**A search among crystals that contain indium for a chosen density**

We look among 12 crystals that contain indium for one with a density of 6.69 g/cm³, within 0.20 g/cm³. The density is calculated with rev-vdW-DF2 in Quantum ESPRESSO 7.5, one candidate after another. For every candidate we already know the mean atomic mass, as given in the following table.

```json
[
  {"candidate": "InAuO2", "structure": "P4mm", "mean atomic mass (u)": 86},
  {"candidate": "GaInGe2Te5", "structure": "P3m1", "mean atomic mass (u)": 108},
  {"candidate": "NbIn3P2Cl2", "structure": "Fmm2", "mean atomic mass (u)": 71},
  {"candidate": "InCuBi", "structure": "I4mm", "mean atomic mass (u)": 129},
  {"candidate": "InGe2SbTe5", "structure": "P-3m1", "mean atomic mass (u)": 113},
  {"candidate": "In3GeSbSe7", "structure": "P3m1", "mean atomic mass (u)": 91},
  {"candidate": "AlInTeSe", "structure": "P3m1", "mean atomic mass (u)": 87},
  {"candidate": "In2SeS", "structure": "P-3m1", "mean atomic mass (u)": 85},
  {"candidate": "InBN2", "structure": "R32", "mean atomic mass (u)": 38},
  {"candidate": "InP2N3", "structure": "P6/mmm", "mean atomic mass (u)": 36},
  {"candidate": "In4GeTe6S", "structure": "P-3m1", "mean atomic mass (u)": 111},
  {"candidate": "InCl", "structure": "I4/mmm", "mean atomic mass (u)": 75}
]
```

For crystals that contain indium, earlier results indicate that the density is mostly higher where the mean atomic mass is higher. The choice of candidates follows this trend.

Our first calculation is for InCl, and the result is 3.71 g/cm³. Since the value is too low, we choose InGe2SbTe5, which has a higher mean atomic mass of 113 u. The calculation yields 6.31 g/cm³. To raise the value, the next candidate is InCuBi, with a higher mean atomic mass, namely 129 u. Its result is 9.42 g/cm³. Here the search stops with no hit. The rule behind the search, applied to the results gathered so far, calls for a mean atomic mass between 113 u and 129 u. No candidate left untried lies between these bounds. The best result obtained is still that of InGe2SbTe5, which gave 6.31 g/cm³.